Searching among crystals of space group P3m1 that contain selenium for a given maximum atomic spin moment

With PBEsol in VASP, the maximum atomic spin moment of 11 crystals of space group P3m1 that contain selenium is calculated in turn to find one within 0.040 μB of 2.990 μB. Known values of density of states near the Fermi level from earlier calculations:

```
candidate   DOS within 0.2 eV of the Fermi level (states/eV per atom)
MnWSeS                                                           0.74
CrFeTeSe                                                         0.52
Mn2CuSe2S                                                        0.43
FePb2TeSe2                                                       0.91
FeGe2Te2Se                                                       0.95
MnHgSeS                                                          0.08
MnCrSeS                                                          0.46
MnMoSeS                                                          0.75
Mn2NiSe2S                                                        0.45
MnCoTeSe                                                         0.83
Mn2PdSe2S                                                        0.35
```

Earlier results for crystals of space group P3m1 that contain selenium show that those with a higher density of states near the Fermi level mostly have lower values of maximum atomic spin moment. This guides the choice.

1. First comes MnMoSeS, which gives 1.980 μB.
2. The value is too low, so Mn2PdSe2S is tried next for its lower density of states near the Fermi level of 0.35 states/eV per atom. It gives 3.872 μB.
3. Linear estimate from the last two results: a density of states near the Fermi level of about 0.54 states/eV per atom. Next is CrFeTeSe, nearest at 0.52 states/eV per atom, giving 3.012 μB.

This is the crystal that was looked for, and the search ends.